Finding a crystal with a chosen mean nearest-neighbour distance among crystals that contain aluminium

We search 15 crystals that contain aluminium for a mean nearest-neighbour distance of 2.48 Å, within 0.01 Å. Each candidate needs its own calculation. These use PET-OMAD-S in UPET. For all candidates, the mean atomic mass is known in advance. It is listed below.

| candidate | structure | mean atomic mass (u) |
|---|---|---|
| AlAuTe2 | R-3m | 120 |
| AlIn3Sb4 | P-43m | 107 |
| Nb6AlP | Pm-3 | 77 |
| Al3GaSbAs3 | Cm | 62 |
| AlGaAsP | Cm | 51 |
| AlCuSe2 | Pmn2_1 | 62 |
| Al3GaSb3As | Cm | 74 |
| AlInGe4N2 | P-6m2 | 58 |
| LiAlSi | half-Heusler | 21 |
| AlInSe3 | P6_3/mmc | 76 |
| Al2Ga2SbAs3 | Pmm2 | 67 |
| Al7As5P2 | R3m | 45 |
| Al5GaAs5P | Pm | 51 |
| Al2In3P5 | R3m | 55 |
| Al2NiCu | Heusler | 44 |

The choice is guided by earlier results for crystals that contain aluminium. In those, the mean atomic mass and the mean nearest-neighbour distance mostly increase together. A higher mean atomic mass therefore points to a larger mean nearest-neighbour distance.

The first calculation is for AlIn3Sb4. It gives 2.73 Å.

This is too high. So we pick a crystal with a lower mean atomic mass: Al3GaSbAs3, with 62 u. It gives 2.48 Å.

This crystal meets the tolerance. The search ends after two runs.